# Searching crystals that contain scandium for a chosen elastic constant C11

The question here is which of 11 crystals that contain scandium has an elastic constant C11 of 428.69 GPa, within 10.00 GPa. The elastic constant C11 is calculated one candidate at a time with r2SCAN+rVV10 in VASP.

The following table shows the mean nearest-neighbour distance of the candidates, which is known from earlier calculations.

| candidate | structure | mean nearest-neighbour distance (Å) |
|---|---|---|
| ScTe | NiAs type | 2.9423 |
| ScS | NiAs type | 2.6214 |
| ScGaN2 | R-3m | 2.1668 |
| ScSe | NiAs type | 2.7407 |
| ScPt3 | Cu3Au type | 2.8088 |
| ScGa3 | Cu3Au type | 2.8696 |
| ScIn3 | Cu3Au type | 3.1658 |
| BaScO2F | P4/mmm | 2.2496 |
| Sc3PbB | Pm-3m | 2.5283 |
| ScPd3 | Cu3Au type | 2.8044 |
| Sc2Te2Se | R-3m | 2.8317 |

For crystals that contain scandium, previous calculations suggest that a larger mean nearest-neighbour distance usually goes together with a smaller value of the elastic constant C11. The search made use of this trend.

The search starts with ScIn3, which gives 108.43 GPa. Since the result is below the target, a crystal with a smaller mean nearest-neighbour distance is chosen next. This is BaScO2F, whose mean nearest-neighbour distance is 2.2496 Å, and it gives 263.33 GPa. This is too low, so the next candidate has a smaller mean nearest-neighbour distance: ScGaN2, with 2.1668 Å. It gives 449.23 GPa. Taking the results so far together with the rule that guided the search, the crystal we were looking for should have a mean nearest-neighbour distance between 2.1668 Å and 2.2496 Å. None of the remaining candidates falls in that range, so the search ends here without a match. The closest result was that of ScGaN2, at 449.23 GPa.